For Cd2SeS (P3m1), the band gap depends on biaxial strain in the (0001) plane. Which value gives 0.55 eV, within 0.01 eV? PBEsol calculations in GPAW decide. Only a limited set of settings is available. It consists of -4.5, -3, -1.5 and 0 %.

We start at 0 %. The result is 0.67 eV.

At the end of the range, the first run gave a value that is too high. That leaves settings on one side only. Next is -3 %, which gives 0.55 eV. Close enough. The target of 0.55 eV is reached, and the search ends after two runs.